## Target mean nearest-neighbour distance of Zn4CdS5 (R3m) reached through the strain along [0001] under uniaxial stress

The strain along [0001] under uniaxial stress at which the mean nearest-neighbour distance of Zn4CdS5 (R3m) reaches 2.352 Å, within 0.001 Å, is sought by calculations with Stillinger-Weber in LAMMPS 22 Jul 2025. No settings other than 0, +0.75, +1.5 and +2.25 % were considered in the runs.

The search is started at 0 %, which gives 2.350 Å. It is known that stretching a crystal usually moves its atoms apart. As the current value is too low, +1.5 % is run next and gives 2.361 Å. The target is enclosed by the runs at 0 % and +1.5 %. The setting +0.75 %, between them, is therefore tried, giving 2.356 Å. No available setting gives a value within the tolerance. The target of 2.352 Å lies between the results for 0 % and +0.75 %, which are neighbours. Of these, 0 % is closer, at 2.350 Å, and a linear estimate places the target at about +0.25 %.